This search goes through 10 crystals that contain gallium, calculating one minimum direct gap at a time with LAK in VASP, until one comes within 0.080 eV of 0.484 eV. We start from the volume per atom of each candidate, which earlier calculations have already provided:

| candidate | structure | volume per atom (Å³) |
|---|---|---|
| ScGaN2 | P4/mmm | 10.82 |
| Al2GaAs3 | I-4m2 | 23.68 |
| GaIn2BP4 | Pm | 21.09 |
| Ga3AlN4 | Cm | 11.45 |
| AlGa6Sb7 | Imm2 | 30.71 |
| ScGa2N3 | Immm | 10.38 |
| Ga3In2As5 | Imm2 | 26.26 |
| NbGaO4 | I-4m2 | 12.66 |
| GaN | zinc blende | 11.86 |
| Ga4SbP3 | Amm2 | 23.26 |

Among crystals that contain gallium, earlier results suggest that the minimum direct gap is mostly smaller when the volume per atom is larger. The search makes use of this trend.

1. The search starts with Al2GaAs3, which gives 1.978 eV.
2. Since the result is above the target, we look for a larger volume per atom. AlGa6Sb7, at 30.71 Å³, gives 0.363 eV.
3. That is too low. Moving to a smaller volume per atom, we take Ga3In2As5, whose volume per atom is 26.26 Å³. Its result is 0.496 eV.

The search ends here, as this crystal matches what we were looking for.